**Finding the biaxial strain in the (100) plane that brings Si2GeN4 (Pm) to a chosen band gap**

To find where the band gap of Si2GeN4 (Pm) comes to 3.50 eV, within 0.01 eV, we vary the biaxial strain in the (100) plane and calculate each setting with PBEsol in GPAW. Only the settings -1, -0.5, 0, +0.5 and +1 % are available for calculation.

A first calculation at -1 % yields 3.66 eV. The search starts at an extreme setting, and the value there is too high. That leaves only one direction to go. Setting -0.5 % comes next and yields 3.60 eV. Drawing a straight line through the two latest points puts the target near +0.33 %. At +0.5 %, the nearest setting we can use, the value is 3.46 eV. A linear estimate places the target around +0.21 %. We take the nearest setting, 0 %, and obtain 3.53 eV. Between 0 % and +0.5 %, which are adjacent settings, the result passes through 3.50 eV somewhere, but neither setting lands close enough. 0 % gets nearest, at 3.53 eV. A straight-line estimate places the crossing at about +0.21 %.